Among 14 crystals that contain indium, we seek a minimum direct gap of 2.048 eV, within 0.200 eV. Each trial is one HSE06 calculation in VASP. Before these calculations, the crystal structures were relaxed with LDA. The table below lists the mean atomic mass of each candidate, known in advance.

```
candidate	structure	mean atomic mass (u)
InGaZnO4	R3m	44.85
InTlSe2	I4/mcm	119.29
In6Sb2As3P	Pmm2	99.02
Li5InTeN2	P4/mmm	33.90
Sc3InN4	Pm-3m	38.21
InAs	zinc blende	94.87
AlGa2InAs4	Cm	72.62
InP	wurtzite	72.90
GaInAs2	P-4m2	83.60
La2GaInO6	R-3	55.84
GaInP2	P-4m2	61.62
In3As2P	I-4m2	87.55
GaInN2	P-4m2	53.14
Al3InN4	Pm-3m	31.47
```

Guide: in earlier results for crystals that contain indium, the minimum direct gap is mostly smaller where the mean atomic mass is higher. We start with InGaZnO4: 3.099 eV. Too high, so the next pick has a higher mean atomic mass: GaInP2, 61.62 u, giving 2.007 eV. Its value matches 2.048 eV within the tolerance, so this is the crystal looked for.